**MgS (rock salt): adjusting share of Mg replaced by Ba to reach a prescribed volume per atom**

The aim is to find the share of Mg replaced by Ba at which the volume per atom of MgS (rock salt) reaches 26.58 Å³, within 0.70 Å³. This is determined by a series of PBEsol calculations in Quantum ESPRESSO 7.5. Calculations are available only at the following settings: 0, 25, 50, 75 and 100 %.

A first calculation is made at 100 % and returns 31.89 Å³. The first run used the extreme setting, and the value it gave is too high. Only settings on one side of the range remain, so 50 % is tried next. It gives 26.18 Å³. This agrees with the target of 26.58 Å³ within the tolerance, and the search ends after two runs.